Exercise: which of 11 films with (110) faces that contain sulfur has an ionisation energy of 6.5 eV, within 0.1 eV? The ionisation energy is calculated one candidate at a time with PBEsol in VASP 6.6.1.

From earlier calculations, the candidates have the following mean nearest-neighbour distance:

| candidate | crystal structure | film | mean nearest-neighbour distance (Å) |
|---|---|---|---|
| AlAgS2(110) | I-42d | 9.9 Å | 2.2854 |
| MgCdS2(110) | P4/mmm | 8.0 Å | 2.6002 |
| HgS(110) | zinc blende | 6.2 Å | 2.4902 |
| Hf3Sn3Se2S10(110) | – | 8 Å, Se at the surface | 2.4530 |
| Hg2SeS(110) | – | 9 Å, S at the surface | 2.5250 |
| ZrSnS4(110) | Imma | 7.7 Å | 2.4422 |
| Hg5Se2S3(110) | – | 10 Å, Se at the surface | 2.5259 |
| Cd5Te2S3(110) | – | 10 Å, Te at the surface | 2.5352 |
| SnSeS(110) | Imma | 10.6 Å | 2.5663 |
| Li2S(110) | antifluorite | 10.1 Å | 2.4028 |
| SnS2(110) | I-42d | 8.1 Å | 2.3400 |

The choice is guided by a trend seen in earlier results for films with (110) faces that contain sulfur: a larger mean nearest-neighbour distance mostly comes with a lower ionisation energy.

For Hg2SeS(110), the first candidate, the calculation gives 5.5 eV.

The result falls short of the target. We therefore choose SnS2(110), whose mean nearest-neighbour distance is smaller (2.3400 Å), and obtain 6.5 eV.

Since this agrees with the target 6.5 eV, the crystal sought has been found.